Dependence of the lattice parameter b of Zn2CdHgS4 (Pm) on share of S replaced by Se

This section determines the share of S replaced by Se at which the lattice parameter b of Zn2CdHgS4 (Pm) reaches 3.92 Å, within 0.01 Å. The question is answered by calculations with LDA in CP2K 2026.2. Calculations can be performed only at the following settings: 0, 25, 50, 75 and 100 %.

The starting point is 50 %, which gives 4.01 Å.

This value is too high, and a single run does not indicate in which direction to proceed. A second run is therefore made at 0 %, giving 3.91 Å. The target is thereby reached within the tolerance, and the search closes after two runs.